**Finding the strain along [0001] under uniaxial stress that gives Ti4MoN5 (R-3m) a chosen mean nearest-neighbour distance**

Our question concerns Ti4MoN5 (R-3m): which strain along [0001] under uniaxial stress yields a mean nearest-neighbour distance of 2.0964 Å within 0.0005 Å? We proceed by running PET-OMAD-S calculations in UPET 0.3.1. Calculations are available only at -3, -1.5, 0, +1.5 and +3 %, so the answer has to be one of these settings.

Starting at -3 %, we find 2.0941 Å. 0 % is the next choice: the value is too low, and stretching a crystal usually moves its atoms apart. It yields 2.0992 Å. A straight line through the last two runs reaches the target at about -1.6 %. The nearest available setting is -1.5 %, which gives 2.0964 Å. Since this is within the tolerance of the target value, the search is complete after three runs.